The task in this entry is to find the strain along [100] under uniaxial stress at which the transverse strain of SrCaMn2Bi4 (P4mm) comes to -0.37 %, with a tolerance of 0.08 %. I use PET-OMat-S in UPET. Only the settings -2.4, -1.2, +1.2 and +2.4 % are open to calculation.

The first run, at -2.4 %, gives 0.88 %. Because a crystal that is stretched in one direction usually shrinks across it, a value that is too high tells me which side to search. I choose -1.2 % and obtain 0.38 %.

The linear estimate through the last two points is +0.6 %. Taking the nearest available setting, +1.2 %, I obtain -0.38 %. This is within the tolerance, so I stop here.